Which strain along [100] under uniaxial stress gives the wanted band gap for GaCuTe2 (I-42d)

This search looks for the strain along [100] under uniaxial stress that gives GaCuTe2 (I-42d) a band gap of 0.954 eV. The tolerance is 0.002 eV. Each run uses GLLB-SC in GPAW. Relaxation of the structures was done first, with HSE06. Only -1.5, 0, +1.5 and +3 % can be used. Other settings are not available for runs.

The search starts at 0 %. The result is 0.949 eV. The result lies below the target. A second setting is needed to see the trend. At +1.5 %, the value is 0.904 eV. The last step widened the gap. Reversing to -1.5 % gives 0.953 eV. This lies within the tolerance. The search took three runs.